# Worked problem: a target density among crystals of the CsCl type

Sought is a crystal among 14 crystals of the CsCl type whose density lies within 0.40 g/cm³ of 7.28 g/cm³. Calculations use PBEsol+D3(BJ) in the unnamed plane-wave code, one candidate after another.

The table gives the known mean atomic mass of the candidates:

```
candidate,mean atomic mass (u)
CaIn,77
AlNi,43
TlCl,120
PbTe,167
TiNi,53
ZnNi,62
YCu,76
NaCl,29
TiPd,77
HfPd,142
InPd,111
TaN,97
TlBr,142
TiCo,53
```

Since earlier results for crystals of the CsCl type mostly pair a higher mean atomic mass with a higher density, this trend directs the search.

First comes AlNi. Its density is 6.27 g/cm³.

The result lies below the target, so TiNi, whose mean atomic mass is higher at 53 u, is tried. It gives 7.02 g/cm³.

Here the crystal meets the target of 7.28 g/cm³, and no further candidates need checking.